Which of the crystals that contain molybdenum comes closest to the target maximum zone-centre phonon frequency without LO shift

Our aim was to identify, among 14 crystals that contain molybdenum, a crystal with a maximum zone-centre phonon frequency without LO shift of 346 cm⁻¹ to within 20 cm⁻¹. Each candidate's maximum zone-centre phonon frequency without LO shift was calculated in turn with MACE-MPA-0 in MACE 0.3.16.

The mean nearest-neighbour distance of each candidate is known from earlier calculations and is listed in the table below.

\begin{tabular}{lrr}
\hline
candidate & structure & mean nearest-neighbour distance (Å) \\
\hline
TiMoN & R3m & 2.0782 \\
Cs2ZnMoF6 & Fm-3m & 2.4165 \\
ZrAlMoN3 & I4mm & 2.0928 \\
NiMo6Se8 & R-3 & 2.4957 \\
Cr7Mo6 & R-3m & 2.5183 \\
TaW2MoN4 & P-3m1 & 2.1879 \\
Zr4MoN5 & R-3m & 2.2731 \\
TaW2Mo3 & Cmm2 & 2.7314 \\
HfMo5N6 & P-31m & 2.1945 \\
MgMo & CsCl type & 2.8256 \\
TaMoO4 & P2\_1/c & 2.0256 \\
La2MoN2O2 & P-6m2 & 2.2927 \\
NbMoSi & P3m1 & 2.4901 \\
Hf3MoSi4 & Pm & 2.5325 \\
\hline
\end{tabular}

The selection was guided by the trend seen earlier for crystals that contain molybdenum, in which a larger mean nearest-neighbour distance mostly comes with a lower maximum zone-centre phonon frequency without LO shift.

A first calculation, for TiMoN, yielded a maximum zone-centre phonon frequency without LO shift of 492 cm⁻¹. Since the value lay above the target, the next candidate was La2MoN2O2, which has a larger mean nearest-neighbour distance of 2.2927 Å, and its calculation returned 490 cm⁻¹. That was higher than wanted, so the search continued with Cr7Mo6, which has a larger mean nearest-neighbour distance at 2.5183 Å. Its result was 205 cm⁻¹. From a linear estimate based on the last two results we expected the target near a mean nearest-neighbour distance of 2.4067 Å, so we took Cs2ZnMoF6, the closest remaining candidate at 2.4165 Å, and obtained 476 cm⁻¹. A straight line through the last two results puts the target at a mean nearest-neighbour distance of about 2.4653 Å. Of the remaining candidates, NbMoSi comes nearest with 2.4901 Å, and it gave 344 cm⁻¹. With this result the sought crystal had been found, and no further candidates were examined.